The question was which pressure brings the volume per atom of Al2InAs2P (I-4m2) to 23.0 Å³, give or take 0.1 Å³. I answered it with PBEsol runs in the unnamed plane-wave code. The calculations can only be done at 0, 0.5, 1 and 2 GPa, so those are the values to pick from.

I began with a run at 0 GPa. It came out at 23.6 Å³. The value is too high. From physics, pressure lowers the volume per atom. So the next run uses 1 GPa. The result is 23.3 Å³. A linear estimate from the last two runs puts the target near 2.00 GPa. I used 2 GPa, the closest setting available. The result was 23.0 Å³. This lies within the tolerance of the target. The search took three runs.

For reference, this is the full list of runs in the order they were done.

```
pressure (GPa),volume per atom (Å³)
0,23.6
1,23.3
2,23.0
```